## Finding the biaxial strain in its plane that gives Ti3SnSe8 (single layer) a chosen mean nearest-neighbour distance

I tried to determine the biaxial strain in its plane at which Ti3SnSe8 (single layer) reaches a mean nearest-neighbour distance of 2.4807 Å, allowing a deviation of 0.0020 Å. All runs were done with GFN1-xTB in tblite. Only -2, -1, 0, +1 and +2 % could be used as settings in my runs.

My first run, at 0 %, gave 2.4723 Å. The value so far was too low. Since stretching a crystal usually moves its atoms apart, I moved to +1 %, which gave 2.4810 Å. So the answer is +1 %, where the value is 2.4810 Å. This took two runs. From an interpolation between the runs, 2.4807 Å itself would be reached at about +0.97 %.